This record addresses the following question: at which share of Hf replaced by Zr does the lattice parameter b of Hf4Nb2C3N3 (Pm) reach 3.189 Å, within 0.001 Å? The answer is determined by calculations with PBEsol in VASP 6.6.1. Calculations are available only at the following settings: 0, 25, 50, 75 and 100 %.

The run at 75 %, the first of the series, gives 3.207 Å. The result lies above the target. To establish the direction, a second calculation is performed at 100 %, which yields 3.215 Å.

A straight line through the last two runs reaches the target at about 19 %. The nearest available setting is 25 %, which gives 3.196 Å. Moving further in the same direction, the next run is made at 0 %. It gives 3.189 Å. The result is close enough to 3.189 Å, so no further runs are needed. The search took four runs.

A complete list of the runs described above follows, arranged in the order of execution.

| share replaced (%) | b (Å) |
|---|---|
| 75 | 3.207 |
| 100 | 3.215 |
| 25 | 3.196 |
| 0 | 3.189 |